For ZnO (zinc blende), we ask which strain along [001] under uniaxial stress gives a phonon-limited electron mobility at 300 K of 319 cm²/(V s), with a tolerance of 1 cm²/(V s), and answer it with PBEsol runs in Quantum ESPRESSO. The mobility also draws on other calculations: HSE06 bands from VASP, and GGA electron–phonon couplings from Quantum ESPRESSO. Runs can be performed at -2, -1, 0, +1 and +2 %, but not at any intermediate setting.

A first run at 0 % gives 311 cm²/(V s).

This is too low, and one run does not show which way to go, so we try +1 %, which gives 314 cm²/(V s).

A linear estimate from the last two results points to about +2.7 %, so we run at +2 % and obtain 318 cm²/(V s).

This is within the tolerance, so the search ends here after three runs.